Using HSE06@PBE in GPAW, the band gap of AlN (wurtzite) is calculated at several values of the biaxial strain in the (0001) plane until it comes to 5.29 eV, within 0.03 eV. Structural relaxation was done first, with r2SCAN, and the calculations here were run on the resulting structures. The available settings are -0.75, 0, +0.75 and +1.5 %. Runs at other values are not possible.

The first run, at −0.75 %, gives 5.77 eV. Next run: +0.75 %, which gives 5.44 eV. It was chosen because the first run used a setting at one end of the range and gave too high a value, so all remaining candidates lie on one side.

Drawing a straight line through the last two points puts the target near +1.43 %. We run at +1.5 %, the closest setting, and get 5.27 eV. That is close enough to the target 5.29 eV, and the search ends after three runs.